At what biaxial strain in the (0001) plane does the density of Se (P3_221) reach 5.41 g/cm³, within 0.01 g/cm³? We answer this with PBE+D3(BJ) calculations in Quantum ESPRESSO 7.5. Runs are limited to -1, -0.5, 0, +0.5 and +1 %, and no intermediate settings are available.

At 0 %, the starting point, the result is 5.37 g/cm³.

Physically, stretching a crystal usually lowers its density. As the value so far is too low, the next run was made with -0.5 %, which yields 5.41 g/cm³. The result is within the tolerance of the target value, so no further runs are needed.